## MgZn2O3 (Imm2): setting the density by varying the pressure

At which pressure does the density of MgZn2O3 (Imm2) come to 5.198 g/cm³, within 0.030 g/cm³? This was determined from r2SCAN calculations in VASP. Runs can only be performed at the following settings: 0, 5, 10, 15 and 20 GPa.

A first calculation was made at 0 GPa, giving 4.750 g/cm³.

The value so far is too low. Since pressure raises the density, the next run uses 10 GPa, which gives 5.050 g/cm³.

The linear estimate based on the last two points is about 14.9 GPa. Since 15 GPa is the nearest setting that can be used, it was run next and yields 5.182 g/cm³.

With this, the tolerance is satisfied and the search was stopped.

Each of the runs discussed above is collected in the table that follows, ordered as they were run.

| pressure (GPa) | density (g/cm³) |
|---|---|
| 0 | 4.750 |
| 10 | 5.050 |
| 15 | 5.182 |